To find which of 10 crystals that contain sulfur reaches a band gap of 2.6 eV (within 0.1 eV), I calculated candidates one after the other using HSE06@PBE in GPAW. The crystal structures were relaxed with PBEsol before these calculations.

The mean atomic mass was already known for every candidate, as listed below.

```
candidate,structure,mean atomic mass (u)
Y2Se2S,P-6m2,74
Cd3Se2S,Cm,88
ZnSiCS,P3m1,34
Zn3CdSO3,Pm,49
Zr3HfS8,Pm,59
MgPbSeS,R3m,86
NaAgB2S4,I422,35
RuS2,Pa-3,55
ZnCdC4S4N4,I-4,29
Cd4Te2SeS,Pm,102
```

To choose, I relied on what earlier results show for crystals that contain sulfur: where the mean atomic mass is higher, the band gap is mostly smaller.

First up was MgPbSeS, with a result of 1.2 eV. The value was below the target. Going to a lower mean atomic mass meant RuS2, at 55 u, which gave 1.5 eV. To bring the value up, I chose ZnCdC4S4N4, with a lower mean atomic mass of 29 u, and it gave 4.8 eV. Going by a straight line through the last two results, a mean atomic mass of about 46 u should hit the target. That made Zn3CdSO3, with 49 u, the next choice, and it gave 1.5 eV. A straight line through the last two results puts the target at a mean atomic mass of about 42 u. Of the candidates left, NaAgB2S4 comes nearest (35 u), and it gave 2.6 eV. This one fits, and the search ended after five runs.